# Finding the strain along [010] under uniaxial stress that gives FeCo3Ni3Pt (Pmm2) a chosen transverse strain

The target is a transverse strain of −0.254 % for FeCo3Ni3Pt (Pmm2), with a tolerance of 0.060 %. Runs with MACE-MPA-0 in MACE are made at different values of the strain along [010] under uniaxial stress until it is met. Calculations are available only at -2.4, -1.2, +1.2 and +2.4 %.

At +2.4 %, the first calculation gives −0.501 %. So far the value is too low. The relevant fact is that a crystal that is stretched in one direction usually shrinks across it. Accordingly, −1.2 % is tried next. Its result is 0.296 %.

A straight line through the last two runs reaches the target at about +1.3 %. The nearest available setting is +1.2 %, which gives −0.264 %. This result is within the tolerance. No further run is needed.